The task is to find which of 8 crystals that contain zinc reaches a minimum direct gap of 5.52 eV ±0.20 eV. Candidates are run one by one with LDA in CP2K. All structures had been relaxed with PBEsol before these runs.

Known mean atomic mass of each candidate:

```
candidate	mean atomic mass (u)
Rb2CaZnF6 (P4/mmm)	39.0
MgZn4Hg3S8 (Pm)	71.5
Na2CaZnF6 (P4/mmm)	26.5
MgZn2O3 (P6_3mc)	33.8
K2CaZnF6 (P4/mmm)	29.8
Zn3CdO4 (Cm)	46.6
MgZn2O3 (P-3m1)	33.8
MgZnCdO3 (Cm)	41.7
```

For crystals that contain zinc, previous calculations show mean atomic mass and minimum direct gap mostly moving in opposite directions: a higher mean atomic mass, a smaller minimum direct gap. The choice follows from that.

The first candidate is MgZnCdO3, with a minimum direct gap of 0.72 eV. As the value fell short of the target, K2CaZnF6, whose mean atomic mass is lower at 29.8 u, was calculated next and gave 5.59 eV. It matches 5.52 eV, which ends the search after two runs.